Which of 9 crystals that contain germanium has a band gap of 4.920 eV, within 0.200 eV? This was determined by calculating the band gap of one candidate at a time in GPAW with GLLB-SC. Structural relaxation was done separately with rev-vdW-DF2, and the relaxed structures were used as input.

Values of mean atomic mass are known in advance for all candidates and are shown below.

| candidate | structure | mean atomic mass (u) |
|---|---|---|
| GeSiO3 | R-3 | 29.7 |
| GeSnBi4Se8 | C2/m | 118.5 |
| GeSnSeS | P2_1/m | 75.6 |
| Ge2SbAsSe5 | P3m1 | 81.9 |
| GePbO2 | Cm | 78.0 |
| GeF2 | rutile | 36.9 |
| GeSiC2 | Amm2 | 31.2 |
| CdGeO2 | Pnma | 54.3 |
| Ge2TeSe | Pmc2_1 | 88.0 |

Since earlier results for crystals that contain germanium show that a smaller band gap is mostly found together with a higher mean atomic mass, the candidates were chosen accordingly. The first candidate is GePbO2, for which a band gap of 2.763 eV is obtained. Too low a value is obtained, so the search moves to a lower mean atomic mass. GeF2, at 36.9 u, gives 4.991 eV. This crystal meets the tolerance and is the one that was looked for.